The task was to identify which of 14 crystals that contain ruthenium has a longitudinal speed of sound of 5.97 km/s within 0.08 km/s. The longitudinal speed of sound was computed successively for individual candidates with PET-OMAD-S in UPET. Earlier calculations provide the volume per atom for all candidates, as summarised below.

| candidate | volume per atom (Å³) |
|---|---|
| RuWN2 (R-3m) | 9.7 |
| Ta5NbRu6 (C2/m) | 15.5 |
| Co2RuSi3 (P4/mmm) | 11.1 |
| Al8Ru3Os (Immm) | 13.7 |
| RuAs2 (Pnnm) | 16.6 |
| NbAl2Ru3 (P4/mmm) | 14.0 |
| NbRuCN (P-6m2) | 11.8 |
| Sc3TiRu4 (Im-3m) | 15.3 |
| Ir3Ru (Cu3Au type) | 13.9 |
| ScTiRu2 (P4/mmm) | 14.9 |
| AlGaRu2 (Heusler) | 13.2 |
| Cu2AgRu (P3m1) | 13.3 |
| Ru3WO8 (C2/m) | 10.6 |
| Ru2SiGe (P3m1) | 12.9 |

For crystals that contain ruthenium, earlier results indicate that the longitudinal speed of sound is mostly lower where the volume per atom is larger. The search made use of this relation.

1. The first candidate, NbRuCN, gives a longitudinal speed of sound of 6.54 km/s.
2. As the result exceeds the target, we turned to a crystal with a larger volume per atom, namely Cu2AgRu (13.3 Å³), which yields 4.81 km/s.
3. A straight line through the two most recent results meets the target at a volume per atom near 12.3 Å³. The nearest remaining candidate, Ru2SiGe with 12.9 Å³, gives 6.12 km/s.
4. The value lies above the target. The next candidate, AlGaRu2, has a larger volume per atom of 13.2 Å³ and gives 5.95 km/s.

With the tolerance met, this crystal is identified as the one sought.